Which of the films that contain scandium has the wanted density of states near the Fermi level

Which of these 8 films that contain scandium reaches a density of states near the Fermi level of 1.2 states/eV per atom? A miss of up to 0.1 states/eV per atom is allowed. We compute the density of states near the Fermi level of one candidate after another, using PBEsol in Quantum ESPRESSO 7.5. Earlier calculations give the mean nearest-neighbour distance of each candidate. They are listed below.

| candidate | crystal structure | film | mean nearest-neighbour distance (Å) |
|---|---|---|---|
| ScNbC2(11-20) | R-3m | 7.9 Å | 2.15 |
| Sc4CdPb(11-20) | P-6m2 | 5.0 Å | 3.00 |
| Sc2CuGeN4(11-20) | P-6m2 | 8.5 Å | 1.92 |
| YSc(11-20) | WC type | 6.9 Å | 3.22 |
| ScBC(11-20) | P6_3/mmc | 8.7 Å | 1.89 |
| ScSe(001) | rock salt | 13.5 Å | 2.65 |
| Sc5Hf2B14(11-20) | – | 11 Å, Hf at the surface | 2.00 |
| ScN(110) | rock salt | 7.9 Å | 2.14 |

Earlier results for films that contain scandium show a pattern. Those with a larger mean nearest-neighbour distance mostly have a higher density of states near the Fermi level. This guides our choice.

The first candidate is Sc4CdPb(11-20). Its density of states near the Fermi level comes out at 1.9 states/eV per atom. Too high. The next candidate should have a smaller mean nearest-neighbour distance. We take ScNbC2(11-20) (2.15 Å), which gives 0.4 states/eV per atom. The last two results, joined by a straight line, point to a mean nearest-neighbour distance of roughly 2.60 Å. Next: ScSe(001) (2.65 Å), result 0.6 states/eV per atom. Consider where the search has led. The rule we followed, together with the results, puts the mean nearest-neighbour distance of the wanted crystal between 2.65 Å and 3.00 Å. We have no untried candidate in that range, so the search stops. Of all the results, that of ScSe(001) came nearest, at 0.6 states/eV per atom.